The aim is to find the pressure at which NiPdGe2 (P2_1/m) attains a lattice parameter b of 3.470 Å (tolerance 0.004 Å). Calculations with r2SCAN in the unnamed code are used to answer this. The runs were restricted to 0, 3, 6 and 12 GPa, and no other settings can be evaluated.

The first run, at 0 GPa, gives 3.517 Å. At this stage the result is too high. It is known that pressure usually shortens the lattice parameters. The search therefore moves to 3 GPa, where the value is 3.492 Å. A linear estimate from the last two results places the target near 5.6 GPa. At 6 GPa, the closest setting available, the value is 3.469 Å. This meets the target within the tolerance. The search concludes after three runs.